Here the target is a volume per atom of 12.727 Å³ for In2O3 (R-3c), within 0.100 Å³, and the quantity we vary is the share of In replaced by Ti. Calculations are done with SevenNet-0 in SevenNet. Keep in mind that calculations are available only at 0, 25, 50, 75 and 100 %, so the answer has to be one of these settings.

The calculation at 100 % comes out at 10.559 Å³. A value that is too low at an extreme setting leaves only one direction open. Accordingly, 75 % was examined next, and it gave 11.500 Å³. From the last two runs, a linear estimate gives roughly 42 %. The closest available choice is 50 %, where we find 11.928 Å³.

The linear estimate through the last two runs is about 3 %. At 0 %, the nearest setting available, the result is 13.287 Å³. Fitting a straight line to the last two results suggests 21 %. Rounding to the nearest available setting, we run 25 % and get 12.765 Å³. The result lies within the tolerance, and we are done.